We want the mean nearest-neighbour distance of AlB3As2N2 (Pmm2) to come to 1.606 Å, within 0.001 Å, by changing the pressure. Calculations with LDA in GPAW show when it does. Keep in mind that runs can be done at 0, 2, 4 and 6 GPa and nowhere in between.

We start at 2 GPa and get 1.613 Å. The current value is too high. Since pressure usually brings the atoms closer together, we choose 4 GPa, and the result is 1.609 Å.

A straight line through the last two runs reaches the target at about 5.5 GPa. The nearest available setting is 6 GPa, which gives 1.606 Å. That is close enough to 1.606 Å, so we stop.